For La4B2N5 (C2/m), the question is which share of N replaced by O brings the formation energy to -2.15 eV/atom within 0.05 eV/atom. Calculations with PBEsol in VASP 6.6.1 were used to find out. The calculations were limited to the settings 0, 40, 60, 80 and 100 %. Any answer therefore refers to one of these values rather than to a point in between.

A first run was made at 80 %, and the result is -2.31 eV/atom. The result is too low, and a second point is needed to know which way to go. At 60 % the value is -2.15 eV/atom. As this falls within the tolerance, no further runs were needed.